## Biaxial strain in the (0001) plane needed for a chosen mean nearest-neighbour distance in SiSn (wurtzite)

At which biaxial strain in the (0001) plane does the mean nearest-neighbour distance of SiSn (wurtzite) reach 2.6116 Å, within 0.0010 Å? We answer this with PBE calculations in GPAW. Calculations exist for -0.5, 0, +0.5 and +1 % and for no other settings.

First run: +1 %, giving 2.6379 Å. The current value is too high, and stretching a crystal usually moves its atoms apart. We therefore try 0 % and get 2.6209 Å.

A straight line through the last two points gives about −0.55 %. The nearest available setting is −0.5 %. It yields 2.6121 Å. That matches 2.6116 Å within the tolerance, and the search is done.